For KIn3 (Fm-3m), the aim is to locate the share of In replaced by Ga at which the density equals 5.212 g/cm³ within 0.050 g/cm³. The runs below were done with PBEsol in Quantum ESPRESSO. For this question the available runs cover 0, 33.3, 66.7 and 100 % only.

Starting at 100 %, the calculation gives 4.851 g/cm³.
The opening run sat at the end of the available range and fell short of the target. Only one direction is left to try, so 33.3 % follows, with a result of 5.516 g/cm³.
Taking a straight line through the previous two runs, the target falls at about 64 %, and the closest setting that can be used, 66.7 %, produces 5.231 g/cm³.
This meets the target of 5.212 g/cm³ within the tolerance, and the search is complete.